## Search over share of Ge replaced by Si for a chosen density in SrGaGeH (P3m1)

Aim: find the share of Ge replaced by Si at which SrGaGeH (P3m1) has a density of 5.183 g/cm³, within 0.040 g/cm³. Calculations with PET-OMAD-S in UPET. Runs can be set up at 0, 33.3, 66.7 and 100 %. Intermediate settings are not possible.

Initial setting 33.3 %. Result: 4.882 g/cm³. The value is below the target, and the direction is not yet known. Second run at 66.7 % gives 4.589 g/cm³. Wrong direction. Run at 0 %, on the other side, gives 5.170 g/cm³. That meets the target 5.183 g/cm³ within tolerance. Search stopped after three runs.